The question here is which strain along [0001] under uniaxial stress sets the minimum direct gap of ZnS (wurtzite) to 3.707 eV, within 0.010 eV, and we answer it with GLLB-SC calculations in GPAW. The calculations start from crystal structures relaxed with PBEsol. The available settings are 0, +0.8, +1.6 and +2.4 %, and no others.

A first calculation at 0 % gives 3.850 eV. A first result above the target at the outermost setting leaves only one direction open. The search therefore turns to +0.8 % and finds 3.781 eV.

The last two runs, joined by a straight line, point to about +1.66 %. At +1.6 %, the nearest available setting, the result is 3.707 eV. With this value inside the tolerance, no further run is needed.